Using PET-MAD-S 1.6 in UPET, I calculate the bulk modulus of one candidate at a time, looking among 11 crystals that contain platinum for a value of 80.96 GPa within 6.00 GPa.

I start from the volumes per atom of the candidates, which earlier calculations provide:

```
candidate        structure  volume per atom (Å³)
Ti3PtS8               R-3m                19.684
LaAl3Pt               I4mm                20.406
Pd6Pt2Si7Ge             Pm                14.986
Ga3Pt2Sn               R3m                18.702
Sr2ZnPt                R3m                33.325
PtWMo2                Amm2                15.562
Zr3PtS8               R-3m                22.886
La2Al3Ga3Pt4        P6/mmm                18.532
PdPtSi        half-Heusler                15.309
PtGe4Te3Se2             Cm                23.980
Cs2PtClF5             I4mm                21.958
```

I rely on a trend from earlier results for crystals that contain platinum: those whose volume per atom is larger mostly have a bulk modulus that is lower.

The search begins with Pd6Pt2Si7Ge, with a bulk modulus of 153.03 GPa.

Too high. I pick LaAl3Pt, with a larger volume per atom of 20.406 Å³, and get 80.07 GPa.

The result is close enough to 80.96 GPa. I take this crystal as the answer.